NaLaTi2O6 (I-42m) and the biaxial strain in the (100) plane needed for a target in-plane stress

At which biaxial strain in the (100) plane does the in-plane stress of NaLaTi2O6 (I-42m) reach −3.99 GPa, within 0.80 GPa? Calculations with PBE in GPAW 26.7.0 answer this. Each candidate setting must come from this list: -2.4, -1.2, +1.2 and +2.4 %.

At +2.4 %, the calculation returns 7.17 GPa. The current value is too high. It is known that more stretching needs more tensile stress, so the search shifts to −1.2 % and finds −4.30 GPa.

The value falls inside the tolerance around the target, which ends the search after two runs. Exactly −3.99 GPa would come, by interpolation between the runs, at about −1.10 %.